### Screening crystals that contain sulfur by elastic constant C33

Among 13 crystals that contain sulfur, we look for one with an elastic constant C33 of 123.0 GPa, to within 4.0 GPa. Each candidate is calculated in turn with PET-OMAD-S, using UPET 0.3.1.

For each candidate the volume per atom is known from earlier calculations, and the values are as follows.

| candidate | structure | volume per atom (Å³) |
|---|---|---|
| Be3CdSe3S | R3m | 18.739 |
| Na2CuPS4 | I-4 | 20.417 |
| HfSnS4 | I-4 | 27.995 |
| MgCd2S3 | P3m1 | 23.994 |
| ZrSn3S8 | R-3m | 22.975 |
| LiNbS2 | P6_3/mmc | 15.375 |
| Zn2Cd4Se3S3 | P3m1 | 24.478 |
| Pb3Te2S | P-3m1 | 30.704 |
| Mg3Zn4HgS8 | R3m | 21.127 |
| MgCd2SeS2 | P3m1 | 25.134 |
| Zn3Cd2TeS4 | R3m | 22.860 |
| Zn3CdS4 | P3m1 | 20.524 |
| MgCd4SeS4 | I-4m2 | 24.910 |

For crystals that contain sulfur, earlier results suggest that where the volume per atom is larger, the elastic constant C33 is mostly lower. That points us toward the next candidate. We start with MgCd2SeS2, which gives 87.5 GPa. Since the value is too low, we pick a candidate with a smaller volume per atom. That is Mg3Zn4HgS8, at 21.127 Å³, which yields 115.2 GPa. Treating the last two results as lying on a straight line, we expect the target near a volume per atom of 19.999 Å³. We take Na2CuPS4, whose volume per atom of 20.417 Å³ is closest, and get 27.1 GPa. The result for Na2CuPS4 moved away from the target, against the rule of thumb, so the volume per atom is not all that counts. We continue with the search. Since the value is too low, we pick a candidate with a smaller volume per atom. That is LiNbS2, at 15.375 Å³, which yields 124.1 GPa. That matches the target of 123.0 GPa, so this crystal is the one sought.